Target: a maximum zone-centre phonon frequency without LO shift of 679 cm⁻¹, within 20 cm⁻¹, among 14 crystals of space group Pa-3. Candidates are run one by one with PET-OMAD-S in UPET.

The table lists the bulk modulus of every candidate, taken from earlier calculations.

| candidate | bulk modulus (GPa) |
|---|---|
| NiAs2 | 122.36 |
| AuSb2 | 81.59 |
| OsTe2 | 132.50 |
| GeO2 | 259.37 |
| OsSe2 | 159.51 |
| PdAs2 | 119.08 |
| RuSe2 | 144.02 |
| FeTe2 | 109.21 |
| RuS2 | 172.51 |
| PtSb2 | 106.88 |
| RhSe2 | 125.35 |
| RhTe2 | 107.04 |
| OsS2 | 197.43 |
| SnO2 | 202.82 |

Among crystals of space group Pa-3, a higher bulk modulus has mostly gone with a higher maximum zone-centre phonon frequency without LO shift in earlier results, and the choice follows this.

The search starts with RhSe2, which gives 220 cm⁻¹. That is too low, so a crystal with a higher bulk modulus is next: GeO2, at 259.37 GPa. It gives 685 cm⁻¹. This is the crystal the search was for, and no further candidate is checked.